Find one of 11 crystals of space group C2 that contain oxygen whose mean nearest-neighbour distance is 1.7140 Å, within 0.0090 Å. You compute the candidates one after another using PBEsol in SIESTA 5.4.2. The table below lists the mean atomic mass of every candidate, which is already known.

```
candidate      mean atomic mass (u)
MgHfSi2O7                      33.7
Si2GeO6                        25.0
LuInSi2O7                      41.6
LuYSi2O7                       39.3
LaYSi2O7                       36.0
Li4AlGa3O8                     24.5
Ba2Zn3PbO6                     64.5
Ta2FeCuO7                      53.9
KInH2O2                        31.3
ZrHf2Si2SnO12                  45.3
MgSi2GeO7                      24.1
```

Past results for crystals of space group C2 that contain oxygen guide the search. In these crystals a higher mean atomic mass mostly means a larger mean nearest-neighbour distance.

1. You start with Ba2Zn3PbO6, which gives 2.0890 Å.
2. The result lies above the target. You move to a lower mean atomic mass and pick MgHfSi2O7 (33.7 u), which yields 1.7144 Å.

That matches the target of 1.7140 Å, and the search ends after two runs.